C-axis Drude plasma energy of Y2C (R-3m) as a function of biaxial strain in the (0001) plane

Calculations with r2SCAN in the unnamed plane-wave code are used to determine the biaxial strain in the (0001) plane at which Y2C (R-3m) has a c-axis Drude plasma energy of 1.70 eV, within 0.02 eV. Calculations are available only at -3, -2, -1 and 0 %, so the question can be answered only for these settings.

Starting at 0 %, the calculation returns 1.42 eV. Because the opening run at the extreme end of the range already produced a value below the target, the search could move in one direction only. At -1 % the result was 1.55 eV.

Drawing a straight line through the two most recent results puts the target near -2.2 %. The closest setting that can be used, -2 %, yields 1.69 eV. In total three runs were needed, as this result falls within the tolerance.